This search looks for the biaxial strain in the (001) plane that brings the density of AlIn4Sb3P2 (Imm2) to 5.195 g/cm³. A deviation of up to 0.004 g/cm³ is accepted. All runs use LDA in SIESTA. Runs were possible only at the settings -1, -0.5, 0, +0.5 and +1 %.

Run one is at 0 %, with a result of 5.215 g/cm³. The result so far is too high. It is known that stretching a crystal usually lowers its density. The next run therefore uses +1 %. It gives 5.173 g/cm³. By a linear estimate, the target lies at roughly +0.48 %. The run is made at +0.5 %, the nearest available setting. It returns 5.194 g/cm³. This value meets the target of 5.195 g/cm³ within the tolerance. The search is complete.